## A target effective electron mass among crystals that contain caesium

Among 8 crystals that contain caesium, we look for one with an effective electron mass of 0.43 mₑ, within 0.02 mₑ. Each candidate is calculated in turn, using PBE+D3(BJ) in Quantum ESPRESSO. The geometries used here come from an earlier relaxation with PBEsol. We already have the band gap for each candidate from previous calculations:

\begin{tabular}{lrr}
\hline
candidate & structure & band gap (eV) \\
\hline
CsCl & rock salt & 5.0 \\
Cs2LiGaCl6 & R-3m & 3.2 \\
Cs2NaGaCl6 & R-3m & 3.3 \\
Cs2HgS2 & Pbam & 2.3 \\
Cs2HgTe2 & Pbam & 1.8 \\
Cs2O & R-3m & 1.0 \\
Cs2HgSe2 & Pbam & 2.0 \\
Cs4NaLiGa2Cl12 & R3m & 3.3 \\
\hline
\end{tabular}

We choose with a rule drawn from earlier results for crystals that contain caesium: a larger band gap mostly means a larger effective electron mass.

We start with Cs2NaGaCl6, whose effective electron mass comes out as 0.77 mₑ. To bring the value down, we pick Cs2O, whose band gap of 1.0 eV is smaller. This yields 0.37 mₑ. The value is below the target, so we turn to a crystal with a larger band gap. For Cs2HgTe2, at 1.8 eV, the result is 0.38 mₑ. The result lies below the target. We therefore move to Cs2HgSe2, with a larger band gap of 2.0 eV, and obtain 0.44 mₑ. So this crystal is the answer, matching 0.43 mₑ closely enough.